For GaBiO3 (C2/m), we look for the strain along [001] under uniaxial stress at which the density comes to 8.045 g/cm³ within 0.008 g/cm³. All runs use PBE+D4 and are done in CP2K. Runs can be done at -0.8, 0, +0.8 and +1.6 %, but not at any setting in between or beyond.

A first calculation at +0.8 % yields 7.932 g/cm³.

So far the value is too low. Since stretching a crystal usually lowers its density, the next setting to try is -0.8 %, which gives 8.050 g/cm³. This lies within the tolerance, and we stop here after two runs.